Screening crystals of space group P1 for band gap

The target is a band gap of 3.960 eV, within 0.200 eV, among 12 crystals of space group P1. Each candidate is calculated in turn with r2SCAN, using the unnamed plane-wave code. Below, the mean nearest-neighbour distance of each candidate is given as found in earlier calculations.

| candidate | mean nearest-neighbour distance (Å) |
|---|---|
| TaV3O10 | 1.74 |
| HfSi4Ge3O16 | 1.66 |
| Mg4Si2GeSnN8 | 1.86 |
| YGa9In2N12 | 1.96 |
| Zr3WO8 | 2.05 |
| AlAgSiTe3Se | 2.48 |
| Zn2HgTe3 | 2.68 |
| PdPt3Te7Se | 2.69 |
| In4Se5S | 2.56 |
| Al4Ga4SiGe3O20 | 1.77 |
| Be4Se3S5 | 2.14 |
| Al5Ga2InAs2P6 | 2.39 |

For crystals of space group P1, earlier results show that the band gap is mostly smaller where the mean nearest-neighbour distance is larger. This rule guides which candidate comes next.

Starting with YGa9In2N12 gives 1.712 eV. With the result too low, HfSi4Ge3O16 is chosen for its smaller mean nearest-neighbour distance of 1.66 Å. It returns 5.229 eV. Linear estimate: a mean nearest-neighbour distance near 1.77 Å. The closest remaining candidate is Al4Ga4SiGe3O20, at 1.77 Å, with a result of 4.017 eV. With this result, the crystal sought has been found, and the search stops after three runs.